Ni2CuSn (F-43m): matching a target mean nearest-neighbour distance through the pressure

We searched for the pressure at which Ni2CuSn (F-43m) had a mean nearest-neighbour distance of 2.569 Å, allowing a deviation of 0.001 Å. All runs used r2SCAN in VASP. We restricted ourselves to 0, 1.5, 3, 4.5 and 6 GPa, because no calculations could be carried out at any other setting.

Our first run was at 3 GPa. It gave 2.554 Å. At this point the value was too low. We knew that pressure usually brings the atoms closer together, so we chose 0 GPa as the next setting, on the side that this pointed to. It gave 2.569 Å. That was close enough, and the search ended here.